Looking for a crystal with a chosen minimum direct gap among crystals of space group Pmn2_1

Among 13 crystals of space group Pmn2_1, I searched for the one whose minimum direct gap is 3.386 eV, with a tolerance of 0.300 eV. I calculated the minimum direct gap for each candidate in turn using r2SCAN in VASP. The atomic positions and cell shapes come from a relaxation that I had done before with PBE. Before calculating anything, I listed the known mean atomic mass of every candidate.

```
candidate,mean atomic mass (u)
CaMgF4,23.4
Li3SbO4,25.8
Li3AsO4,20.0
Cu2ZnSnS4,54.9
Sc2ZrPbO6,48.4
TiSnO4,38.4
SrCa2MgGe2,56.2
CdSO4,34.7
ZnCdO2,52.4
Li3TaO4,33.2
Li3BiO4,36.7
Li3PO4,14.5
Li3VO4,17.0
```

I chose the next candidate based on earlier results for crystals of space group Pmn2_1, where a higher mean atomic mass usually comes with a smaller minimum direct gap.

For CaMgF4, the first candidate, I got a minimum direct gap of 7.162 eV. The value was too high. I therefore picked Sc2ZrPbO6, with a higher mean atomic mass of 48.4 u, and got 3.474 eV. That meets the target of 3.386 eV within the tolerance, so this is the crystal I wanted, found after two runs.